The search covered 13 crystals that contain nickel, and the aim was a net spin moment per atom of 0.54 μB, within 0.05 μB. The net spin moment per atom was obtained for each candidate in turn with LDA in the unnamed plane-wave code.

The volume per atom of each candidate was known from earlier calculations and is listed in the following table.

| candidate | volume per atom (Å³) |
|---|---|
| FeCo2Ni (P4/mmm) | 10.2 |
| FeNiPt2Si2 (R-3m) | 14.1 |
| MnCoNiPt (Pmmm) | 11.5 |
| MnNiGe (P6_3/mmc) | 11.5 |
| CdNiO2 (P3m1) | 12.7 |
| Fe3CoNiPt (P3m1) | 11.3 |
| FeCoNi (Imm2) | 10.2 |
| Co5NiPd2 (P3m1) | 11.2 |
| MnNiS2 (Imma) | 13.0 |
| Fe2CoNi5Pt4 (Pmm2) | 11.9 |
| CoNiCuPt (Pmmm) | 11.6 |
| GaNi3 (Cu3Au type) | 10.6 |
| Fe3Ni3Se8 (C2/m) | 15.2 |

In choosing among the candidates, use was made of earlier results for crystals that contain nickel: those with a larger volume per atom had mostly shown a smaller net spin moment per atom.

The first candidate was FeCoNi, whose net spin moment per atom came out at 1.46 μB. Too high a value led to MnNiS2, whose volume per atom of 13.0 Å³ was larger. The calculation gave 0.79 μB. A straight line through the two most recent results met the target at a volume per atom of about 14.0 Å³. Since FeNiPt2Si2 came nearest with 14.1 Å³, it was taken next and gave 0.51 μB. This result met the target of 0.54 μB within the tolerance, so the crystal sought had been identified after three runs.